The question here is which pressure brings the density of Ta2WMoN4 (P3m1) to 14.625 g/cm³, within 0.010 g/cm³. I ran LDA in SIESTA to find it. The available runs cover 0, 2, 4 and 8 GPa and nothing in between.

The first run, at 0 GPa, gives 14.344 g/cm³. At this point the value was too low, and it is known that pressure raises the density. Following that, I tried 4 GPa, which gave 14.486 g/cm³. A straight line through the last two runs reaches the target at about 7.9 GPa. The nearest setting available is 8 GPa, which gives 14.624 g/cm³. This lies close enough to the target of 14.625 g/cm³, and I stopped after three runs.